Finding the biaxial strain in the (001) plane that gives Ga2AsP (Pmn2_1) the wanted minimum direct gap

I looked for the biaxial strain in the (001) plane at which Ga2AsP (Pmn2_1) has a minimum direct gap of 1.88 eV, within 0.01 eV. The runs used G0W0@PBE in VASP. All crystal structures come from an earlier relaxation with r2SCAN. Keep in mind that the settings are limited to -2, -1, 0, +1 and +2 %.

First I tried 0 %. The result was 1.84 eV. That was below the target, and one run can't show the direction. A second run at -2 % gave 1.90 eV. From the last two runs, a linear estimate gives roughly -1.3 %. So I ran -1 %, the nearest setting. That gave 1.87 eV. This lies within the tolerance of the target. The search took three runs.

Here are all the runs, in the order I made them.

| strain (%) | minimum direct gap (eV) |
|---|---|
| 0 | 1.84 |
| -2 | 1.90 |
| -1 | 1.87 |